# Dependence of the volume per atom of AlCuO2 (P6_3/mmc) on biaxial strain in the (0001) plane

Calculations with PBEsol in VASP 6.6.1 are used to determine the biaxial strain in the (0001) plane at which AlCuO2 (P6_3/mmc) has a volume per atom of 9.744 Å³, within 0.030 Å³. Because the runs were restricted to -2, -1, 0, +1 and +2 %, intermediate settings are not considered here.

At 0 %, the initial calculation yields 9.927 Å³. It is known that stretching a crystal usually gives it more volume. With the current value too high, the search therefore continues at −2 %, where the result is 9.595 Å³. The last two runs, joined by a straight line, point to roughly −1.1 %. Since −1 % is the nearest setting available, it is calculated next and gives 9.761 Å³. The result is close enough to the target value of 9.744 Å³, so the search ends after three runs.